## Screening crystals of four elements by longitudinal speed of sound

We have 12 crystals of four elements and want the one whose longitudinal speed of sound is 3.168 km/s, give or take 0.200 km/s. Using PBEsol in VASP 6.6.1, we compute the longitudinal speed of sound candidate by candidate.

We start from known values. Earlier calculations give the following volumes per atom:

| candidate | volume per atom (Å³) |
|---|---|
| Cd2SnSe2S (I4mm) | 22.8 |
| Sr2InSbO6 (P4/mmm) | 13.7 |
| Ba2LiBrO6 (Fm-3m) | 12.8 |
| LaTaSi2O8 (I-4m2) | 11.8 |
| CaAl2SnO6 (R-3) | 12.4 |
| CsRbICl (P4mm) | 46.8 |
| Ba2YBiO6 (Fm-3m) | 15.7 |
| CsRbCd2Br6 (Fm-3m) | 32.8 |
| BPS3O (P1) | 16.8 |
| ScZn2Al3O8 (R-3m) | 10.0 |
| Al2GaP2N (P3m1) | 16.9 |
| ZnCd3Te2Se2 (Cmm2) | 29.5 |

For crystals of four elements, earlier results suggest a simple rule: a larger volume per atom mostly means a lower longitudinal speed of sound. We follow it here. We begin with Al2GaP2N, which gives 7.252 km/s. Above the target, so we choose CsRbICl, whose volume per atom of 46.8 Å³ is larger, and obtain 2.209 km/s. Below the target, so we choose CsRbCd2Br6, whose volume per atom of 32.8 Å³ is smaller, and obtain 3.176 km/s. That is within the tolerance, so the search is over.